### Finding the biaxial strain in the (0001) plane that gives ZrSnSe3S (P3m1) a chosen density

The aim is to find the biaxial strain in the (0001) plane that brings the density of ZrSnSe3S (P3m1) to 5.382 g/cm³ within 0.020 g/cm³. We calculate this with PBE+D3(BJ) in VASP. We compute this quantity only at -1, 0, +1 and +2 %.

A first calculation at 0 % gives 5.424 g/cm³.

The value so far is too high. Since stretching a crystal usually lowers its density, the next run uses +1 %, which gives 5.349 g/cm³. The results for 0 % and +1 % enclose the target of 5.382 g/cm³, but the available settings do not allow a closer approach. The nearest result comes from +1 % and equals 5.349 g/cm³. Linear interpolation gives an estimate of about +0.6 % for the target.